Finding a crystal with a set surface energy among films with (11-20) faces

Among 12 films with (11-20) faces, one with a surface energy of 0.810 J/m² is sought. The tolerance is 0.070 J/m². Calculations use PBEsol in GPAW 26.7.0 and cover one candidate per run. Input data: the mean nearest-neighbour distance of each candidate, from earlier calculations.

| candidate | crystal structure | film | mean nearest-neighbour distance (Å) |
|---|---|---|---|
| TaNbC2(11-20) | P-6m2 | 6.1 Å | 2.099 |
| Si7C(11-20) | P3m1 | 3.6 Å | 2.105 |
| InAuSb2(11-20) | P3m1 | 6.4 Å | 2.684 |
| Na2Li2TeSe(11-20) | R3m | 11.8 Å | 2.745 |
| SiGe5C2(11-20) | P3m1 | 3.6 Å | 2.047 |
| Li2AlAuAs2(11-20) | R3m | 4.3 Å | 2.503 |
| Li2AlGa2As(11-20) | P3m1 | 6.4 Å | 2.644 |
| MoSiC2(11-20) | R3m | 9.3 Å | 1.896 |
| InAuSe2(11-20) | R3m | 8.6 Å | 2.522 |
| CdZnS2(11-20) | R3m | 5.9 Å | 2.322 |
| GaInBAs3(11-20) | P3m1 | 7.8 Å | 2.284 |
| LaCuO2(11-20) | R-3m | 7.6 Å | 1.920 |

Among films with (11-20) faces, a larger mean nearest-neighbour distance mostly goes with a lower surface energy. Earlier results show this. The search uses it as a guide.

The first calculation is for Na2Li2TeSe(11-20). The result is 0.278 J/m². The value lies below the target. So the next candidate should have a smaller mean nearest-neighbour distance. InAuSe2(11-20) is chosen, at 2.522 Å. Its result is 0.150 J/m². Against expectation, InAuSe2(11-20) moved the result away from the target. The mean nearest-neighbour distance does not explain everything. Since the value is too low, GaInBAs3(11-20) follows. Its mean nearest-neighbour distance of 2.284 Å is smaller. The calculation gives 0.348 J/m². The last result is too low. A crystal with a smaller mean nearest-neighbour distance is next. This is TaNbC2(11-20), with a mean nearest-neighbour distance of 2.099 Å. It gives 2.776 J/m². The value lies above the target. So the next candidate should have a larger mean nearest-neighbour distance. Si7C(11-20) is chosen, at 2.105 Å. Its result is 0.812 J/m². The tolerance is met. This crystal is the result of the search.